Selecting among crystals that contain gallium by their mean nearest-neighbour distances

Using VASP 6.6.1 at the PBE level, I search 14 crystals that contain gallium for a mean nearest-neighbour distance of 2.452 Å, with a tolerance of 0.020 Å, calculating one candidate at a time.

I use the known mean atomic mass of the candidates, given below, to guide the search.

| candidate | mean atomic mass (u) |
|---|---|
| AlGa4As5 (R3m) | 68.0 |
| Al3Ga2AsN4 (R3m) | 35.1 |
| GaIn2P3 (C222_1) | 65.4 |
| Al5Ga3As7P (Cm) | 56.2 |
| AlGaIn2As4 (R3m) | 78.3 |
| Sc3GaN4 (Pm-3m) | 32.6 |
| GaIn2N3 (P3m1) | 56.9 |
| Lu4Al3GaO12 (R3) | 52.1 |
| GaCu6Bi (P-6m2) | 82.5 |
| Ga3InN4 (P-6m2) | 47.5 |
| MgGa2Se4 (I-42m) | 68.5 |
| Mg3GaAu3Sb (R3m) | 106.9 |
| GaInSbP (Pm) | 84.3 |
| Al2GaN3 (I-4m2) | 27.6 |

Among crystals that contain gallium, a higher mean atomic mass has mostly gone with a larger mean nearest-neighbour distance in earlier results, and I rely on this to choose among the candidates.

I start with Sc3GaN4, whose mean nearest-neighbour distance comes out as 2.239 Å. Too low. A crystal with a higher mean atomic mass comes next, namely Lu4Al3GaO12 at 52.1 u, which gives 2.006 Å. The result for Lu4Al3GaO12 moved away from the target, against the rule of thumb, so the mean atomic mass is not all that matters. Since the value is too low, the next candidate should have a higher mean atomic mass. I take GaInSbP (84.3 u), which yields 2.535 Å. Drawing a straight line through the two most recent results, I place the target at a mean atomic mass of about 79.2 u. Among those left, AlGaIn2As4 (78.3 u) lies nearest and gives 2.533 Å. Too high. A crystal with a lower mean atomic mass comes next, namely MgGa2Se4 at 68.5 u, which gives 2.483 Å. A linear estimate from the last two points gives a mean atomic mass of about 62.4 u. I therefore calculate GaIn2P3, with 65.4 u the closest remaining, and get 2.459 Å. I therefore take this crystal as the one I was looking for, since its result meets the target within the tolerance. In total I made six runs.